### Density of Al4NiRu (R-3m) as a function of biaxial strain in the (10-10) plane

For Al4NiRu (R-3m), the biaxial strain in the (10-10) plane is adjusted until the calculated density lies within 0.01 g/cm³ of 4.59 g/cm³. All runs use PBEsol in VASP. The set of permitted settings is restricted to 0, +1, +2 and +3 %.

The first run, at 0 %, gives 4.72 g/cm³. The current result is too high, and stretching a crystal usually lowers its density. The search therefore moves to +1 %. Result: 4.67 g/cm³.

A straight line through the two most recent runs puts the target at roughly +2.6 %. The next run uses +3 %, the closest possible setting, and yields 4.59 g/cm³. With this result the target of 4.59 g/cm³ is reached within the tolerance, and the search stops.